For Si3Ge3N8 (P-6), the aim is a density of 4.16 g/cm³, within 0.01 g/cm³. The biaxial strain in the (0001) plane is varied, and each setting is calculated with optB88-vdW in CP2K 2026.2. No settings other than 0, +0.5, +1 and +1.5 % can be run.

The initial run is made at 0 % and gives 4.23 g/cm³. The value so far is too high. It is known that stretching a crystal usually lowers its density. The next run therefore uses +0.5 %, which gives 4.19 g/cm³.

Drawing a straight line through the two latest points places the target near +0.88 %. The run is made at +1 %, the nearest available setting, and gives 4.16 g/cm³. With this value the target is reached within the tolerance. The search is complete.